For HfWO5 (Pm), we search for the biaxial strain in the (001) plane that gives an in-plane stress of −3.4 GPa, within 0.6 GPa. Each run uses PBEsol in VASP 6.6.1. We pick the answer from -2, -1, +1 and +2 %, because those are the only settings we can run.

We begin with +1 %, which gives 3.1 GPa.

So far the result is too high. We know that more stretching needs more tensile stress, so the next run uses −2 % and gives −6.7 GPa.

Fitting a straight line to the last two runs puts the target near −1.0 %. We take −1 %, the closest setting, which yields −3.3 GPa.

The result falls within the tolerance, and we stop after three runs.